Which of 10 crystals of three elements reaches a Debye temperature of 691.91 K, within 20.00 K? We compute candidates one by one using PBEsol in VASP. Earlier calculations give the mean nearest-neighbour distance for each candidate, listed in the table below.

| candidate | structure | mean nearest-neighbour distance (Å) |
|---|---|---|
| CdSn2Cl6 | P-31m | 2.6801 |
| Al4P3N | P-43m | 2.1210 |
| ScAgSn | half-Heusler | 2.7820 |
| Cs2GeCl6 | Fm-3m | 2.6013 |
| In2PN | R3m | 2.2666 |
| ZrSn3O8 | R-3 | 2.0765 |
| CuPN2 | I-42d | 1.7567 |
| AlCuSe2 | Pmn2_1 | 2.3571 |
| MgFe3O4 | Pm-3m | 2.1223 |
| Zn4InAs3 | P4/mmm | 2.6260 |

For crystals of three elements, earlier results link a larger mean nearest-neighbour distance to a lower Debye temperature in most cases. That guides which candidate comes next.

We begin the search at ScAgSn, which yields 286.13 K. We need a higher value and turn to Al4P3N, with a smaller mean nearest-neighbour distance of 2.1210 Å. It returns 590.66 K. Since the value is too low, we try ZrSn3O8, which has a smaller mean nearest-neighbour distance (2.0765 Å). Result: 565.61 K. Against expectation, ZrSn3O8 takes us further from the target. Clearly the mean nearest-neighbour distance is not the only factor. We carry on. We need a higher value and turn to CuPN2, with a smaller mean nearest-neighbour distance of 1.7567 Å. It returns 692.88 K. That settles it. This crystal is the one sought, found after four runs.